## Selection from crystals of space group P2/m by band gap

The aim was to find which of 12 crystals of space group P2/m had a band gap of 0.32 eV, within 0.03 eV. The band gap was calculated for one candidate at a time with PBE+D3(BJ) in the unnamed plane-wave code.

Values of the formation energy from earlier calculations are given below for all candidates.

| candidate | formation energy (eV/atom) |
|---|---|
| PtSnS4 | −0.52 |
| As4Te3S3 | −0.06 |
| ZrHfS4 | −1.68 |
| AlCuCl4 | −1.16 |
| In4Te3S3 | −0.39 |
| InCuCl4 | −0.91 |
| ScTaP2Cl2 | −0.78 |
| GaCuCl4 | −0.89 |
| TiPtS4 | −0.86 |
| NbGaTe4 | −0.21 |
| Bi4Se3S3 | −0.43 |
| PtReS4 | −0.34 |

For crystals of space group P2/m, a higher formation energy had mostly gone with a smaller band gap in earlier results, and this was used to decide which candidate to try.

The calculation for PtReS4, taken first, gave 0.00 eV.

This was too low, so a crystal with a lower formation energy came next: PtSnS4, whose formation energy was −0.52 eV/atom. It gave 0.70 eV.

A straight line through the last two results put the target at a formation energy of about −0.42 eV/atom. Of the candidates left, Bi4Se3S3 came nearest, at −0.43 eV/atom, and gave 0.34 eV.

This one fell within the tolerance and was taken as the result of the search for 0.32 eV.